The aim is to find the biaxial strain in the (110) plane at which MgO (rock salt) reaches a minimum direct gap of 4.0 eV, to within 0.1 eV. We use PBEsol calculations, run in VASP. We can only run the calculation at 0, +1.2, +2.4 and +3.6 %.

To begin with, we calculate at 0 % and get 4.7 eV. A first run at the outermost setting gave a value that was too high. The only way to go from there is toward the other end, so we tried +1.2 % next and got 4.4 eV. The linear estimate from the last two runs is about +2.8 %. The nearest setting we can use is +2.4 %, and it gives 4.2 eV. From a straight line through the two latest points, the target should lie near +3.6 %. At +3.6 %, the nearest available setting, we get 3.9 eV. That is within the tolerance, so the search stops here.